Which share of Se replaced by S gives ZnSe (zinc blende) a volume per atom of 20.1 Å³? A result within 0.2 Å³ counts as a hit. Runs are made with PBE in GPAW 26.7.0. The calculations can be done only at 0, 25, 50, 75 and 100 %.

The first setting tried is 0 %. It yields 23.5 Å³. The first run used the setting at one end of the range, and its result was too high. Only settings on one side of it are left. The next run uses 25 %. It gives 22.6 Å³. A linear estimate from the last two runs points to about 94 %. We take the nearest setting, 100 %. The result is 20.1 Å³. This result matches 20.1 Å³ within the tolerance. So the search is complete.